### Finding the strain along [100] under uniaxial stress that gives SrCaRu2O6 (Imm2) a chosen uniaxial stress

Our target is a uniaxial stress of -1.597 GPa for SrCaRu2O6 (Imm2), within 0.300 GPa. We vary the strain along [100] under uniaxial stress and calculate each setting with PBEsol in Quantum ESPRESSO. Runs are available at -1.5, -0.75, +0.75 and +1.5 % and at no other setting, so the answer must be one of these.

At +0.75 %, our first run yields 1.403 GPa. The value so far is too high. Since more stretching needs more tensile stress, we move to -1.5 %, which gives -2.910 GPa. If we draw a straight line through the last two results, it hits the target near -0.82 %. At -0.75 %, the nearest setting, we obtain -1.434 GPa. We are now within the tolerance, so no further run is needed. The search takes three runs in total.